We search for the thickness of a film with (110) faces that brings the ionisation energy of AgGaS2 (I-42d) to 7.103 eV. The tolerance is 0.020 eV. All runs use HSE06@PBE in GPAW 26.7.0. Before these calculations, the structures had been relaxed with PBEsol. The runs are limited to 4, 6, 8 and 10 Å.

The first run, at 6 Å, gives 6.787 eV. This is too low. One run does not show which way to go. A second run at 8 Å gives 6.775 eV.

Wrong direction. The next run goes to the other side, at 4 Å, and yields 7.102 eV. This is within the tolerance of the target, 7.103 eV. The search ends here, after three runs.